At which biaxial strain in the (001) plane does the band gap of Zn2SiGeN4 (Pc) reach 3.153 eV, within 0.030 eV? We answer this with LDA calculations in SIESTA 5.4.2. Structures were taken from an earlier relaxation with PBEsol. Only the settings -2, -1, 0, +1 and +2 % can be used.

First run: 0 %, giving 2.940 eV. Too low. A second run at -2 % is needed to see the trend. It gives 3.156 eV. This lies within the tolerance. The search stops here, after two runs.